Which of 15 point defects in crystals that contain arsenic has a change in volume per atom of 2.0 %, within 0.2 %? The change in volume per atom is calculated for one candidate at a time, with PET-OMat-S+D3(BJ) in UPET. Below is the distance to the site's neighbours of each candidate, taken from earlier calculations.

\begin{tabular}{lrrr}
\hline
candidate & crystal structure & defect & mean distance to neighbours (Å) \\
\hline
Ga3InAs4 & Amm2 & Sn-doped, cell of 32 atoms & 2.609 \\
AlGaAsP & Fmm2 & 25\% Ni & 2.280 \\
AlGaIn2SbAs3 & Pm & Zn-doped, cell of 32 atoms & 2.498 \\
Ga6AsP5 & P3m1 & 6.67\% Si & 2.364 \\
Ga2InAs3 & P3m1 & C-doped, cell of 36 atoms & 2.136 \\
GaIn3Sb2As2 & P3m1 & Pb-doped, cell of 32 atoms & 2.838 \\
AsPO4 & Pnma & Si-doped, cell of 48 atoms & 1.642 \\
Al2Ga4Sb5As & P3m1 & Sn-doped, cell of 48 atoms & 2.597 \\
Ga5BAs6 & P3m1 & Ge-doped, cell of 48 atoms & 2.438 \\
Ga6SbAs5 & R3 & Al-doped, cell of 24 atoms & 2.487 \\
Al8BiAs7 & Pmm2 & Si-doped, cell of 32 atoms & 2.437 \\
AlGa2SbAs2 & Cm & Bi-doped, cell of 36 atoms & 2.692 \\
CsRbSiAs2 & Ima2 & Se-doped, cell of 30 atoms & 2.479 \\
GaInSbAs & R3m & 14.3\% Sn & 2.708 \\
Ga4InAs3P2 & R3m & Pb-doped, cell of 40 atoms & 2.684 \\
\hline
\end{tabular}

For point defects in crystals that contain arsenic, earlier results help. When the distance to the site's neighbours is larger, the change in volume per atom is mostly larger as well. The choice follows this trend. Candidate one is Zn-doped AlGaIn2SbAs3. Its calculated change in volume per atom is -0.5 %. This falls short. A larger distance to the site's neighbours should help, so Pb-doped GaIn3Sb2As2 is tried. Its distance to the site's neighbours is 2.838 Å, its result 2.0 %. It meets the tolerance. This crystal is the answer, found after two runs.